The aim was to identify the pressure at which LaLuMgO4 (I4mm) has a mean nearest-neighbour distance of 2.029 Å, within 0.001 Å. To this end, PBEsol calculations were carried out with VASP. Only the settings 0, 1.5, 3, 4.5 and 6 GPa could be sampled in the calculations.

A value of 2.046 Å resulted from the initial run at 0 GPa. The value obtained so far was too high. Since pressure usually brings the atoms closer together, the search moved to 1.5 GPa, which gave 2.041 Å. From a straight line through the two most recent points, the target is expected at about 5.1 GPa. The run at 4.5 GPa, the nearest available setting, yielded 2.033 Å. A straight line through the last two runs reaches the target at about 6.0 GPa. The nearest available setting, 6 GPa, gave 2.029 Å. The target of 2.029 Å is thus met within the tolerance, and the search was concluded after four runs.